**Searching crystals that contain bismuth for a chosen maximum zone-centre phonon frequency without LO shift**

Here the question is which of 12 crystals that contain bismuth reaches a maximum zone-centre phonon frequency without LO shift of 552.20 cm⁻¹, within 20.00 cm⁻¹. The candidates are calculated with MACE-MPA-0 in MACE, one at a time.

For each candidate we already know the mean atomic mass, as the following table shows.

| candidate | structure | mean atomic mass (u) |
|---|---|---|
| CoNiSi2Bi2 | R3m | 98.63 |
| Al2Ga3Bi2P3 | R3m | 77.40 |
| Mg2AgBiO4 | Pmc2_1 | 53.68 |
| ZnSiBi2O6 | R3 | 60.74 |
| AlInBiAs | P3m1 | 106.43 |
| K5Sr2Bi3 | I4/mmm | 99.77 |
| AlGaBiSb | R3m | 106.86 |
| SnPbBi2O6 | R32 | 83.99 |
| Sc6AlBiN8 | Pmm2 | 38.61 |
| KBiO3 | cubic perovskite | 59.21 |
| Ca2Mg4Bi3As | Cm | 87.92 |
| Zn4Bi2S | P4/mmm | 101.65 |

The choice is guided by earlier results for crystals that contain bismuth. In these, a higher mean atomic mass mostly comes with a lower maximum zone-centre phonon frequency without LO shift.

The search starts with K5Sr2Bi3, which gives 118.64 cm⁻¹.

As the value falls short of the target, a crystal with a lower mean atomic mass is chosen next. This is Mg2AgBiO4, at 53.68 u, and the result is 562.00 cm⁻¹.

Since the result lies within the tolerance of the target, this is the crystal we were searching for.